I sought the biaxial strain in the (100) plane at which the minimum direct gap of LiInO2 (I4_1/amd) reaches 2.08 eV within 0.01 eV, using PBEsol calculations in SIESTA. Calculations can be carried out only at the following settings: 0, +1.2, +2.4 and +3.6 %.

The first run, at 0 %, gave 2.31 eV. Starting from an extreme setting gave a value that was too high. With every remaining setting on one side, +2.4 % was tried next, and the result was 2.16 eV. A straight line through the last two runs reaches the target at about +3.7 %. The nearest available setting is +3.6 %, which gave 2.08 eV. This is close enough to 2.08 eV to fall within the tolerance, so no further runs were needed.